Using VASP 6.6.1 with PBEsol, I looked for the strain along [001] under uniaxial stress at which the volume per atom of CoSi (P2_13) came to 10.454 Å³, allowing a deviation of 0.007 Å³. Only the settings -3, -2, -1 and 0 % were available for runs, so I could not check anything in between.

My first run was at 0 %. It gave 10.548 Å³. With the result too high, I used the fact that stretching a crystal usually gives it more volume to pick the side of the next step. -1 % gave 10.502 Å³. From a linear estimate based on the last two runs, the target lay at about -2.0 %. I used -2 %, the nearest setting available, and got 10.457 Å³. That met the target: at -2 % the value was 10.457 Å³, against 10.454 Å³, after three runs in total.

All runs mentioned so far are collected below in the order they were carried out.

```
strain (%),volume per atom (Å³)
0,10.548
-1,10.502
-2,10.457
```